Which of 11 crystals that contain indium reaches a band gap of 0.576 eV within 0.100 eV? We answer this by calculating each candidate in turn with r2SCAN in GPAW. Before these calculations, we relax the crystal structures with PBE.

Each candidate comes with a known mean atomic mass, listed below.

| candidate | mean atomic mass (u) |
|---|---|
| Al2GaInSb4 (P-42m) | 91 |
| InAlN2 (P4/mmm) | 42 |
| Al7InAs3P5 (Cm) | 43 |
| In3SbAsP (P3m1) | 95 |
| InPS4 (I-4) | 46 |
| In4BiSb3 (P-4m2) | 129 |
| YIn2N3 (P-3m1) | 60 |
| Al3InN4 (P3m1) | 31 |
| AlInCu2O4 (P2/m) | 42 |
| InTlF6 (R-3) | 54 |
| Sr2InAgO4 (P4/mmm) | 58 |

Among crystals that contain indium, a higher mean atomic mass mostly goes with a smaller band gap, according to earlier results. The search uses this to pick the next candidate.

1. AlInCu2O4 comes first and gives 1.229 eV.
2. Since the value lies above the target, we choose a higher mean atomic mass and calculate YIn2N3 (60 u), which gives 1.185 eV.
3. The result exceeds the target. We therefore pick Al2GaInSb4, whose mean atomic mass is higher at 91 u, and obtain 0.547 eV.

This crystal meets 0.576 eV, and the search concludes.